Which biaxial strain in the (001) plane gives Hf3Ti2Nb2C7 (Imm2) the volume per atom we want

You want to know what biaxial strain in the (001) plane brings the volume per atom of Hf3Ti2Nb2C7 (Imm2) to 11.454 Å³, give or take 0.020 Å³. I find out with PBEsol in VASP. The available runs cover -0.75, 0, +0.75 and +1.5 %, with nothing in between.

My first run is at 0 %. It gives 11.211 Å³. So far the value comes out too low. I choose +0.75 % next because stretching a crystal usually gives it more volume, and it gives 11.335 Å³. Going by a straight line through the last two points, the target lies at about +1.47 %. So I take +1.5 %, the nearest setting, which gives 11.462 Å³. This meets the target 11.454 Å³ within the tolerance, so no further runs are needed.